Search over the strain along [100] under uniaxial stress for a target mean nearest-neighbour distance in Al5AsP4 (Imm2)

At which strain along [100] under uniaxial stress does Al5AsP4 (Imm2) attain a mean nearest-neighbour distance of 2.3750 Å (tolerance 0.0004 Å)? This is addressed with PBEsol calculations performed in VASP. Calculations are available only at the following settings: -3, -2, -1 and 0 %.

The search starts at 0 %, giving 2.3762 Å.

The current value is too high. Since stretching a crystal usually moves its atoms apart, the next run uses -1 % and gives 2.3742 Å.

No available setting reproduces 2.3750 Å within the tolerance. The results for -1 % and 0 %, which are neighbours, lie on either side of it. Of the two, -1 % is closer, at 2.3742 Å. A linear estimate between them gives about -0.6 %.